Using PBE in VASP, I calculate the ionisation energy of one candidate at a time, looking among 12 films with (11-20) faces that contain sulfur for a value of 4.431 eV within 0.070 eV. Earlier calculations supply the following band gaps for the candidates.

```
candidate,crystal structure,film,band gap (eV)
LiGaS2(11-20),R3m,5.4 Å,2.324
Cd4SeS3(11-20),P3m1,10.6 Å,1.558
LiAlS2(11-20),R3m,5.7 Å,2.059
Cd5Te4S(11-20),R3m,4.6 Å,1.959
InAgS2(11-20),R-3m,7.6 Å,2.558
Pb2TeS(11-20),R-3m,8.9 Å,1.228
Al2CS(11-20),R3m,10.4 Å,0.942
InCuSeS(11-20),P3m1,6.0 Å,0.385
Zn2SeS(11-20),R3m,5.9 Å,2.150
ScTlS2(11-20),P6_3/mmc,5.7 Å,1.447
Zn6Cd2SeS7(11-20),–,"8 Å, Se at the surface",2.241
Pb4SeS3(11-20),R-3m,10.7 Å,0.245
```

Within films with (11-20) faces that contain sulfur, earlier results link a larger band gap to a higher ionisation energy in most cases. I let this steer the search.

I start with Cd5Te4S(11-20), which gives 5.520 eV.

The result is above the target. Next is Pb2TeS(11-20), whose band gap is smaller at 1.228 eV. It gives 4.756 eV.

Fitting a straight line to the last two results gives a band gap of about 0.917 eV. The nearest candidate left is Al2CS(11-20), at 0.942 eV, which gives 4.746 eV.

That is too high, so I turn to a crystal with a smaller band gap: InCuSeS(11-20), at 0.385 eV. It gives 5.013 eV.

For InCuSeS(11-20), the value went the wrong way, which shows that the band gap is only part of the picture. Since the value is above the target, Pb4SeS3(11-20) is chosen for its smaller band gap (0.245 eV). Result: 4.449 eV.

That puts it within the tolerance of the target, so this is the crystal sought, found after five runs.